# A search over biaxial strain in the (001) plane for a chosen mean nearest-neighbour distance of SnO (P4/nmm)

Calculations with PBE+D3(BJ) in CP2K were used to determine at which biaxial strain in the (001) plane the mean nearest-neighbour distance of SnO (P4/nmm) came to 2.276 Å, within 0.002 Å. Only the settings 0, +1.2, +2.4 and +3.6 % were available for the runs.

The first value obtained, at 0 %, was 2.265 Å. The value so far was too low. Since stretching a crystal usually moves its atoms apart, the next run used +1.2 %, which gave 2.277 Å. The search was therefore finished, having reached 2.276 Å within the tolerance. Interpolating between the runs, exactly 2.276 Å would have been reached at about +1.10 %.